At which biaxial strain in the (110) plane does the density of Cu2HgGeS4 (I-42m) come to 5.721 g/cm³, within 0.010 g/cm³? Calculations with r2SCAN in the unnamed plane-wave code are used to answer this. Calculations are available only at the following settings: -3, -2, -1 and 0 %.

The search starts at -2 %, with a result of 5.648 g/cm³. It is known that stretching a crystal usually lowers its density. As the value was too low, the search moved to -3 %, and the result was 5.716 g/cm³. The result agrees with the target of 5.721 g/cm³ within the tolerance, so no further runs were made.